We look among 11 crystals of space group P2/m for one with a longitudinal speed of sound of 5.01 km/s, within 0.09 km/s. The candidates are calculated one after the other with SevenNet-0, using SevenNet. Previous calculations provide the mean nearest-neighbour distance of each candidate, and the table below gathers them together.

```
candidate   mean nearest-neighbour distance (Å)
ScInO3                                     2.10
MnCoAs4                                    2.38
LaScO3                                     2.19
TiV3O8                                     1.93
Fe2Ni4CuPt                                 2.47
Mg3CdO4                                    2.17
NaLiSc2F8                                  2.13
ZrHf2NbN4                                  2.25
Mn2ZnCoF8                                  2.08
TaNb3S8                                    2.40
FeCo3                                      2.40
```

The choice is guided by earlier results for crystals of space group P2/m, in which those with a larger mean nearest-neighbour distance mostly have a lower longitudinal speed of sound.

We start with LaScO3. Its longitudinal speed of sound is 5.37 km/s. As the result lies above the target, the next choice is ZrHf2NbN4, with a larger mean nearest-neighbour distance of 2.25 Å. It gives 6.15 km/s. Contrary to the rule of thumb, ZrHf2NbN4 takes us further from the target. Clearly mean nearest-neighbour distance is not the only factor, and we continue. Since the value exceeds the target, the next candidate should have a larger mean nearest-neighbour distance. This is TaNb3S8, at 2.40 Å, which yields 3.97 km/s. Assuming a straight line through the last two results gives an estimated mean nearest-neighbour distance of 2.33 Å. Of the candidates still open, MnCoAs4, with 2.38 Å, is closest. It gives 5.07 km/s. MnCoAs4 meets the target with 5.07 km/s, after four runs.